Here it is shown how one of 10 crystals of space group P-3m1 that contain oxygen can be found with a bulk modulus within 3 GPa of 60 GPa. Each calculation is made with MACE-MPA-0+D3(BJ) in MACE and covers a single candidate. From earlier calculations, the formation energy is already available for every candidate. These values are shown below.

```
candidate     formation energy (eV/atom)
NaAg3C2O6                          -1.09
LaIn2SbO6                          -2.10
LaIn2PO6                           -1.81
Mg3ZnGe2O8                         -2.28
LaIn2AsO6                          -1.95
Ba3Hf2TiO9                         -3.52
LaYSc2O6                           -3.72
Ce2TiO6                            -3.39
YScAl2O6                           -3.46
Ba2SrZrTi2O9                       -3.37
```

The choice of candidates can be guided by earlier results for crystals of space group P-3m1 that contain oxygen. In those, the bulk modulus was mostly lower when the formation energy was higher.

A value of 181 GPa is obtained for YScAl2O6, the first candidate. The value is too high. The next candidate is therefore NaAg3C2O6, whose formation energy of -1.09 eV/atom is higher, and 58 GPa is found for it. This crystal is therefore the one that was looked for, and the search is complete.